### Searching among crystals that contain gallium for a given formation energy

Among 10 crystals that contain gallium, we look for one whose formation energy comes to −1.3972 eV/atom, allowing 0.1000 eV/atom. The formation energy is obtained with LDA in CP2K, candidate by candidate. The table that follows lists the volume per atom of each candidate, taken from earlier calculations.

| candidate | structure | volume per atom (Å³) |
|---|---|---|
| Al2Ga2PN3 | Pm | 12.671 |
| Al2GaAs2P | I-4m2 | 21.482 |
| Al2GaInO6 | P-6m2 | 10.723 |
| Ga2PBr | R3m | 24.849 |
| Al2GaSb2As | Imm2 | 26.143 |
| Ga3AsP2 | Cm | 20.497 |
| YGaO3 | R-3c | 10.682 |
| Ga2CdSnO6 | P-6m2 | 12.323 |
| LaGaO3 | R-3c | 11.536 |
| Al2Ga3InAs6 | P3m1 | 23.111 |

In the search that follows, one guide is the trend seen earlier for crystals that contain gallium: where the volume per atom is larger, the formation energy is mostly higher as well.

The search starts with Al2Ga2PN3. Its formation energy is −0.8586 eV/atom. Since the value exceeds the target, the search moves to YGaO3, whose volume per atom of 10.682 Å³ is smaller. Its result is −3.0009 eV/atom. Drawing a straight line through the last two points, one expects the target at a volume per atom of roughly 12.171 Å³. The nearest remaining crystal is Ga2CdSnO6, with 12.323 Å³, which yields −1.3811 eV/atom. This crystal is the one sought, and the search ends after three runs.